# Matching a desired formation energy within a set of crystals of three elements

Which of 12 crystals of three elements has a formation energy of -0.343 eV/atom, within 0.070 eV/atom? We answer this by calculating candidates one by one with WC in SIESTA.

The mean atomic mass of each candidate is already known and is listed below.

```
candidate  structure  mean atomic mass (u)
Al2CdS4          I-4                    42
InAgAu2         Pmm2                   154
Sc5AlN6        P-6m2                    28
Mg3ZnF8         C2/m                    24
AlInTe3          R-3                   105
GaIn3As4        Pmm2                    89
TaNbSb4         P2/m                   127
Ge2SnSe3        Immm                    83
K3SbBr6        Fm-3m                    72
CaHBr       P6_3/mmc                    40
NaSbSe2         R-3m                    76
Cd8Se3S5        P3m1                    81
```

Since earlier results for crystals of three elements show that a higher mean atomic mass mostly goes with a higher formation energy, this trend serves as a guide in the search.

We begin with K3SbBr6, which gives -1.536 eV/atom. Being below the target, this points to a higher mean atomic mass, so we try TaNbSb4 at 127 u. It yields -0.202 eV/atom. Since the result is too high, we move to AlInTe3, whose mean atomic mass of 105 u is lower. Its result is -0.298 eV/atom. This crystal is the one we were looking for, found after three runs.